Our target is an in-plane stress of -5.004 GPa for Fe5Ni (Cmmm), with a tolerance of 0.400 GPa. The quantity to vary is the biaxial strain in the (001) plane. Calculations are done with PET-OMat-S in UPET 0.3.1. The calculations are limited to the settings -1.5, -0.75, +0.75 and +1.5 %.

We begin at +1.5 %. The result is 4.094 GPa.

Physics helps here: more stretching needs more tensile stress. The current value is too high. So we move to -0.75 %. Its result is -2.292 GPa.

A straight line through the last two runs reaches the target at about -1.71 %. The nearest available setting is -1.5 %. It gives -4.778 GPa.

The tolerance is met. The search took three runs.